Which of these 8 crystals that contain aluminium reaches a c-axis phonon-limited hole mobility at 300 K of 174.47 cm²/(V s), to within 10.00 cm²/(V s)? To find out, we run PBEsol calculations in Quantum ESPRESSO 7.5, one crystal after another. Mobilities combine HSE06 bands (VASP) with GGA electron–phonon couplings (Quantum ESPRESSO).

Each candidate's band gap is known from previous calculations and is listed below.

```
candidate	structure	band gap (eV)
AlB2P3	I-4m2	0.439
ScAlN2	P-4m2	2.077
AlBAs2	P3m1	0.145
Al2InN3	P-3m1	2.479
BaAlGeH	P3m1	0.655
Y2AlN3	P-3m1	0.372
Al3AsP2	P3m1	1.213
Sc2AlN3	I4/mmm	0.169
```

In earlier results for crystals that contain aluminium, the c-axis phonon-limited hole mobility at 300 K was mostly lower where the band gap was larger. We use that to pick the next candidate.

The first candidate is BaAlGeH, and its c-axis phonon-limited hole mobility at 300 K comes out at 83.89 cm²/(V s). Below target. Going to a smaller band gap, we calculate Sc2AlN3 (0.169 eV) and get 174.19 cm²/(V s). That matches 174.47 cm²/(V s) within the tolerance, so this crystal is the one, found after two runs.